## Finding a crystal with a set transverse speed of sound among crystals of two elements

This section searches 13 crystals of two elements for a transverse speed of sound of 2.75 km/s, within 0.07 km/s. Each candidate is calculated in turn with MACE-MPA-0 in MACE.

The table shows the volume per atom for each candidate. These values were obtained in earlier calculations.

```
candidate	volume per atom (Å³)
Co2B (antifluorite)	9.46
AgRu3 (P4/mmm)	14.81
NiPd (NiAs type)	13.39
SiPb3 (R3m)	35.79
FePt3 (Cu3Au type)	14.96
YBi (rock salt)	32.00
Ti5Ni3 (P4/mmm)	14.48
BeCo (CsCl type)	8.65
Nb2Re (Fmmm)	16.96
Fe2Pd (C2/c)	13.40
CoPt (WC type)	13.71
NiIr (Fd-3m)	13.01
GaSn11 (Cm)	27.66
```

Among crystals of two elements, a larger volume per atom mostly goes with a lower transverse speed of sound. The search uses this to pick candidates.

Candidate 1 is NiIr, with a transverse speed of sound of 2.91 km/s. The value is above the target. The next candidate should have a larger volume per atom. AgRu3 has 14.81 Å³, and it gives 2.77 km/s. The target of 2.75 km/s is reached within the tolerance. This crystal is the answer, found after two runs.